We want the volume per atom of Zn3WN4 (Pmn2_1) at 15.468 Å³, within 0.200 Å³. Calculations with r2SCAN in VASP tell us which share of Zn replaced by Cd achieves this. Runs are available at 0, 16.7, 66.7, 83.3 and 100 % and at no other setting, so the answer must be one of these.

At 83.3 %, our first run yields 14.856 Å³. That is too low, and one run does not show which way to go, so we try 16.7 %. It gives 12.727 Å³.

That moves us away from the target. We turn round and run at 100 %, which gives 15.458 Å³. With this value inside the tolerance, the search is complete after three runs.